Which biaxial strain in the (0001) plane gives SnSe2 (CdI2 type) a volume per atom of 25.045 Å³ within 0.070 Å³? Runs with MACE-MPA-0+D3(BJ) in MACE answer this. Only the settings -2, -1, 0, +1 and +2 % are available for runs.

First run at 0 % gives 25.768 Å³. −1 % comes next, because the value is too high and stretching a crystal usually gives it more volume. It yields 25.415 Å³. By a straight line through the last two runs, the target lies at about −2.0 %. Run at −2 %, the nearest available: 25.041 Å³. The search is complete after three runs, as this result lies within tolerance.